Candidates for a given formation energy from crystals that contain bismuth

Among 12 crystals that contain bismuth, which one has a formation energy of -2.7048 eV/atom? The tolerance is 0.1000 eV/atom. Candidates are calculated one after another with SevenNet-l3i5 in SevenNet. For each candidate, the mean nearest-neighbour distance is already available from earlier calculations. These values are collected in the following table.

| candidate | structure | mean nearest-neighbour distance (Å) |
|---|---|---|
| Sc2TiBiO6 | R3 | 2.059 |
| Mn2Cu2BiAs | P4mm | 2.678 |
| LaAl2BiO6 | P4/mmm | 2.059 |
| Cd2Ge2Bi2AsP | P1 | 2.559 |
| VSi2BiS2 | P4mm | 2.576 |
| Au3Bi2PS6 | P-3m1 | 2.709 |
| SrCuBiSe3 | Cmcm | 2.696 |
| Ge2Bi2Te4S | Cm | 2.742 |
| ScBiO3 | P3m1 | 2.232 |
| BaVBi2 | I4/mmm | 3.140 |
| KTi2BiO6 | Amm2 | 2.008 |
| GeBi2Te4 | I-4m2 | 3.059 |

Within crystals that contain bismuth, the mean nearest-neighbour distances and formation energies from earlier results mostly rise together. A larger mean nearest-neighbour distance thus points to a higher formation energy. This guides which candidate is tried next.

The calculation for ScBiO3 comes first. It yields -2.2014 eV/atom. The result exceeds the target. So we choose Sc2TiBiO6, whose mean nearest-neighbour distance is smaller at 2.059 Å. Its result is -2.7311 eV/atom. The tolerance is met by this crystal. The search took two runs in total.